The goal is to find the strain along [010] under uniaxial stress that brings the volume per atom of ZnCdTeSe (Pmm2) to 28.23 Å³, with a tolerance of 0.02 Å³. Each run is a Stillinger-Weber calculation in LAMMPS. In this exercise, calculations are limited to -2, -1, 0, +1 and +2 %.

We start at 0 % and get 28.01 Å³.

So far the value is too low. Since stretching a crystal usually gives it more volume, the next run uses +2 %, which gives 28.24 Å³.

The result is within the tolerance, and the search is finished after two runs.